Finding the biaxial strain in the (100) plane that gives Zr2HfTiO8 (I-42m) a chosen volume per atom

The biaxial strain in the (100) plane is varied until the volume per atom of Zr2HfTiO8 (I-42m), calculated with PBEsol in VASP 6.6.1, lies within 0.02 Å³ of 10.99 Å³. The choice is limited to 0, +1, +2 and +3 %, since runs are possible only there.

A first run at 0 % yields 10.83 Å³. +2 % comes next and gives 11.12 Å³. It was chosen because the value so far is too low and stretching a crystal usually gives it more volume.

By a straight line through the last two points the target lies at about +1.1 %. The run at +1 %, nearest to it, gives 10.98 Å³. That is close enough to 10.99 Å³. The search needed three runs in all.